A target density among crystals of four elements

Among 13 crystals of four elements, we look for one with a density of 2.9 g/cm³, within 0.2 g/cm³. Each candidate is calculated in turn, using MACE-MPA-0 in MACE. The mean atomic mass is already known for every candidate and is listed below.

| candidate | mean atomic mass (u) |
|---|---|
| BaInCuH6 (F-43m) | 36 |
| LiYTeSe (P3m1) | 76 |
| ZrAg2WS6 (R3) | 68 |
| Zr2HfVN4 (P4mm) | 58 |
| K2InCuCl6 (Fm-3m) | 47 |
| Na3AsH6O7 (R3) | 15 |
| ScBS2O (Cc) | 27 |
| GaTlTeSe (Amm2) | 120 |
| Fe3CoNi2Sn6 (Cmmm) | 88 |
| Zr4HfTiN6 (Pm) | 56 |
| MgZn2SnO4 (Pm) | 42 |
| Sr2LaNbO6 (Pmm2) | 50 |
| TaAu3Te2S2 (Cmm2) | 136 |

For crystals of four elements, previous results suggest that the density is mostly higher where the mean atomic mass is higher. The choice is guided by this.

1. The search begins with Fe3CoNi2Sn6, which gives 8.3 g/cm³.
2. Too high. The next candidate, Na3AsH6O7, has a lower mean atomic mass (15 u) and gives 2.6 g/cm³.
3. A linear estimate based on the last two results suggests a mean atomic mass of about 19 u. We therefore calculate ScBS2O, whose mean atomic mass of 27 u is the nearest remaining, and find 3.0 g/cm³.

The search is therefore over: this crystal meets the requirement.